Target: a surface energy of 0.49 J/m², tolerance 0.06 J/m², among 10 films that contain aluminium. The calculations use EAM in LAMMPS and treat one candidate at a time.

From earlier calculations, the candidates have the following mean nearest-neighbour distances:

```
candidate,crystal structure,film,mean nearest-neighbour distance (Å)
Al3Cu(10-10),P-3m1,4.8 Å,2.57
AlCo(110),CsCl type,10.0 Å,2.40
AlCu3(100),Pmmn,8.3 Å,2.47
AlCoCu(11-20),P3m1,5.3 Å,2.50
TiAl2Cu(100),Imm2,6.8 Å,2.71
Al6Cu(100),C2/m,5.6 Å,2.61
AlAg(10-10),R-3m,5.1 Å,2.74
AlCu3Pt4(100),I4/mmm,3.9 Å,2.59
AlPb(100),C2/m,5.3 Å,2.90
AlCu(100),C2/m,3.9 Å,2.48
```

Among films that contain aluminium, earlier results show that a larger mean nearest-neighbour distance mostly goes with a lower surface energy. This guides the choice.

We start with AlAg(10-10). Its surface energy comes out as 1.09 J/m².

Since the value is too high, we choose AlPb(100), whose mean nearest-neighbour distance is larger at 2.90 Å. Its result is 0.50 J/m².

This crystal is the one the search looks for, and the search ends after two runs.